## What biaxial strain in the (110) plane gives RbF (rock salt) the wanted maximum zone-centre phonon frequency without LO shift

I want the biaxial strain in the (110) plane at which RbF (rock salt) has a maximum zone-centre phonon frequency without LO shift of 159 cm⁻¹, to within 2 cm⁻¹. The runs are PBE calculations in the unnamed plane-wave code. Runs are possible at -3, -2, -1 and 0 % only, so I have to work with those points.

I start at 0 %, which gives 132 cm⁻¹. My first run was at one end of the range of settings, and its value came out too low. That leaves only settings on one side, so I ran -2 % next. It gives 158 cm⁻¹. This is close enough to 159 cm⁻¹, and the search ends.